The aim is to find the biaxial strain in the (001) plane at which the density of NbAlO4 (C2/m) reaches 4.62 g/cm³, within 0.01 g/cm³. This is determined by calculations with r2SCAN+rVV10 in the unnamed plane-wave code. The set of admissible settings is restricted to -4.5, -3, -1.5 and 0 %.

An initial calculation at 0 % yields 4.35 g/cm³. At this stage the result is too low. It is known that stretching a crystal usually lowers its density. The search therefore moves to −1.5 %, where the calculated value is 4.45 g/cm³. On a linear estimate from the last two runs, the target lies near −4.0 %. The closest setting available is −4.5 %, and the result there is 4.62 g/cm³. The result matches the target within the tolerance, and the workflow stops after three runs.